# Finding a target transverse speed of sound among crystals of space group Cm that contain oxygen

Goal: a transverse speed of sound of 2.16 km/s, within 0.08 km/s. Candidates: 11 crystals of space group Cm that contain oxygen. Method: MACE-MPA-0 in MACE, one candidate per run. The table lists the mean nearest-neighbour distance for each candidate. These values come from earlier calculations.

```
candidate      mean nearest-neighbour distance (Å)
Si4GeSn2PbO16                                 1.85
HfSiN2O                                       1.77
Li3AlGaInO6                                   2.01
MgZn3Cd3O7                                    2.06
Mg3Al2SnO8                                    1.94
Zn4Cd3CuO8                                    2.03
Zn3CdO4                                       2.02
MgBe3O4                                       1.69
TaNb3N4O4                                     1.96
GdGa2InO6                                     1.97
Mg2Zn5CdO8                                    2.01
```

For crystals of space group Cm that contain oxygen, a larger mean nearest-neighbour distance mostly means a lower transverse speed of sound. We use this to choose the next candidate. The first candidate is Zn3CdO4. Its transverse speed of sound comes out at 2.34 km/s. Too high. We move to a larger mean nearest-neighbour distance and pick Zn4Cd3CuO8, whose mean nearest-neighbour distance is 2.03 Å. This gives 2.11 km/s. So the search ends with this crystal, close enough to 2.16 km/s.